**Choice of biaxial strain in the (100) plane for a target volume per atom of ZnCu2O4 (I4_1/amd)**

The aim is to find the biaxial strain in the (100) plane at which the volume per atom of ZnCu2O4 (I4_1/amd) reaches 11.13 Å³, within 0.01 Å³. Calculations with MACE-MPA-0+D3(BJ) in MACE 0.3.16 are used. Results can be obtained for -1.5, -1, -0.5 and 0 %, but not for intermediate or other settings.

A first run at -0.5 % gives 11.22 Å³. The current value is too high, and stretching a crystal usually gives it more volume. The search therefore moves to -1.5 %, which yields 11.04 Å³.

Fitting a straight line to the last two runs puts the target near -1.00 %. At -1 %, the nearest available setting, the result is 11.13 Å³. This satisfies the target within tolerance, and the search ends.